A wanted longitudinal speed of sound among crystals of space group R3

Goal: a longitudinal speed of sound of 5.644 km/s, with a tolerance of 0.080 km/s. Candidates: 12 crystals of space group R3. Method: GFN1-xTB in tblite 0.8.0, one crystal per run. For all candidates, the mean atomic mass is available beforehand:

| candidate | mean atomic mass (u) |
|---|---|
| AlGa7As6N2 | 62 |
| Ga3InO6 | 42 |
| AlGa5As6 | 69 |
| AlGa3O6 | 33 |
| AlGa7As6P2 | 64 |
| YAl2Ga5O12 | 34 |
| Si6Ge7Sn | 57 |
| B6PN5 | 14 |
| AlGa7Sb2As6 | 76 |
| Ga5InAs6 | 76 |
| In8AsP7 | 76 |
| Ge7C5 | 47 |

Earlier results for crystals of space group R3 show that a higher mean atomic mass mostly goes with a lower longitudinal speed of sound. This guides the choice. Starting with YAl2Ga5O12 gives 5.482 km/s. The last result is below the target, so the search moves to a lower mean atomic mass. AlGa3O6, with 33 u, gives 5.649 km/s. This is the crystal that was looked for.